The task is to find which of 9 crystals of space group Cm has a transverse speed of sound of 2.0 km/s, within 0.1 km/s. The transverse speed of sound is calculated for one candidate at a time with PBE in CP2K. From previous calculations, the following values of the volume per atom are known for the candidates.

```
candidate,volume per atom (Å³)
Cs2Sn4Br5Cl5,36.3
Pb6Te2Se3S,33.3
Si4Ge5Sn,23.5
Pb2SeS,30.1
Al3In2SbAs4,27.2
Ga3In2As2P3,24.3
SiGe3Pb2,29.2
Pb6TeSe3S2,31.6
AlGaIn2Sb4,33.4
```

Among crystals of space group Cm, a larger volume per atom has in earlier results mostly gone with a lower transverse speed of sound, and the selection is made accordingly. The first calculation, for Pb6TeSe3S2, yielded 1.4 km/s. Too low. Following the rule of thumb, SiGe3Pb2 was chosen next for its smaller volume per atom of 29.2 Å³, and it gave 2.0 km/s. The result matches the target of 2.0 km/s, so this is the crystal that was looked for. The search took two runs.